The question is at which pressure the minimum direct gap of BaCaSeO (P4/mmm) reaches 3.25 eV, within 0.01 eV. I answered it with HSE06@PBE calculations in GPAW. The crystal structures were relaxed with PBE beforehand, and these calculations use those geometries. Calculations can only be done at 0, 1.5, 3 and 4.5 GPa.

Starting at 1.5 GPa, the result is 3.20 eV. That is too low, and one run does not show which way to go, so the second run is at 4.5 GPa. It gives 3.10 eV. A straight line through the last two runs reaches the target at about 0.0 GPa. The nearest available setting is 0 GPa, which gives 3.25 eV. That result is within the tolerance of the target, which ends the search.